This search covers 10 crystals of space group Ia-3, and the aim is a formation energy of -3.020 eV/atom within 0.100 eV/atom. Candidates are calculated one by one with PBE in VASP. Listed below is the volume per atom of every candidate, as obtained in earlier calculations.

```
candidate  volume per atom (Å³)
In2O3                      13.7
Mg3As2                     24.2
In2S3                      23.8
Lu2O3                      14.3
Al2O3                       9.0
In2Se3                     27.8
Y2O3                       15.1
Cd3P2                      24.4
Cd3As2                     26.9
Zn3P2                      18.8
```

Guiding the choice is a trend seen in earlier results for crystals of space group Ia-3, where a larger volume per atom mostly goes with a higher formation energy.

The first candidate is In2O3, with a formation energy of -1.587 eV/atom. This is too high, so a crystal with a smaller volume per atom is next: Al2O3, with 9.0 Å³. It gives -2.991 eV/atom. Here the search stops, since this crystal meets the target within the tolerance.